At which biaxial strain in the (010) plane does the strain normal to the plane of Al2InN3 (Cm) reach 1.8 %, within 0.2 %? We answer this with calculations using MACE-MPA-0 in MACE. The available settings are -2.4, -1.2, +1.2 and +2.4 %. Values between them cannot be run.

The first setting tried is +2.4 %, which gives -1.4 %. The next run uses -1.2 % and gives 0.9 %. This choice follows from two facts: the value so far is too low, and a crystal that is stretched in a plane usually gets thinner across it. A straight line through the last two runs reaches the target at about -2.6 %. The nearest available setting is -2.4 %, and it gives 1.9 %. The value is close enough to the target of 1.8 %, so no further run is needed.